You wanted to know what pressure brings the lattice parameter b of AlB3N4 (Pmm2) to 6.454 Å, give or take 0.030 Å. I ran PBE+D3(BJ) calculations in Quantum ESPRESSO to find out. We can run at 0, 1, 2, 3 and 4 GPa, but not at anything in between or beyond those.

To begin with I did a run at 2 GPa and got 6.321 Å.

Because pressure usually shortens the lattice parameters, a value that is too low tells you which side of the range to search. I therefore went to 0 GPa and got 6.663 Å.

Fitting a straight line to the last two runs points to about 1.2 GPa. The run at 1 GPa, as close to that as the settings allow, gave 6.466 Å.

That falls within the tolerance, so no further runs were needed.